At which thickness of a film with (11-20) faces does the density of states near the Fermi level of Nb2CN (P3m1) reach 0.540 states/eV per atom, within 0.001 states/eV per atom? I answer this question with calculations using PBEsol in GPAW. Calculations are available only at the following settings: 4.9, 6.5, 8.1 and 9.8 Å.

The run at 4.9 Å, with which I began, gives 0.362 states/eV per atom. I began at one end of the range of settings, and the result there was too low. All remaining candidates lie on the opposite side, so the second run uses 8.1 Å. It gives 0.544 states/eV per atom.

The results at 4.9 Å and 8.1 Å fall on either side of the target. A run at 6.5 Å, between them, gives 0.541 states/eV per atom. This meets the target of 0.540 states/eV per atom within the tolerance, which concludes the search.